Biaxial strain in its plane required for a target minimum direct gap in W2Te3S (single layer)

This memo describes a search for the biaxial strain in its plane at which W2Te3S (single layer) has a minimum direct gap of 0.971 eV, within 0.020 eV. Each run is a calculation with rVV10 in VASP. The calculations were performed on crystal structures previously relaxed with PBEsol. Runs are possible at -1.5, 0, +1.5 and +3 % and at no other setting.

A first run at 0 % gives 1.266 eV.

Since the result is too high and the direction is not known from a single run, we try +1.5 %. This gives 1.141 eV.

From the last two runs, a linear estimate places the target near +3.5 %. The run at +3 %, the nearest available setting, gives 0.984 eV.

That result is close enough to 0.971 eV, and the search stops.